For LaZn2 (Imma), the pressure was sought at which the volume per atom equalled 21.7 Å³ to within 0.2 Å³. The volume per atom was calculated with r2SCAN using VASP 6.6.1. The calculations were restricted to 0, 2, 4 and 6 GPa, and no other settings were available.

The initial setting was 0 GPa, for which 22.0 Å³ was obtained. The current value was too high, and because pressure lowers the volume per atom, the search turned to the side this implied. At 2 GPa the result was 21.2 Å³. Although the settings 0 GPa and 2 GPa were neighbours whose results enclosed the target of 21.7 Å³, neither result fell within the tolerance. The nearest value, 22.0 Å³, came from 0 GPa. A linear estimate between the two put the target at about 0.8 GPa.